This search varies the share of In replaced by Ga for AlIn5N6 (P31m). The target lattice parameter c is 5.314 Å, within 0.020 Å. Each run is a calculation with MACE-MPA-0+D3(BJ) in MACE. The choice of setting is limited to 0, 40, 60, 80 and 100 %.

First run at 60 %. Result: 5.373 Å.

Too high. With one run, the way to go is unclear. The second run, at 80 %, gives 5.263 Å.

Settings 60 % and 80 % are neighbours. Their results bracket 5.314 Å, but neither lies within the tolerance. No setting in between is available. Best result: 80 %, with 5.263 Å. Estimate from a straight line: about 71 %.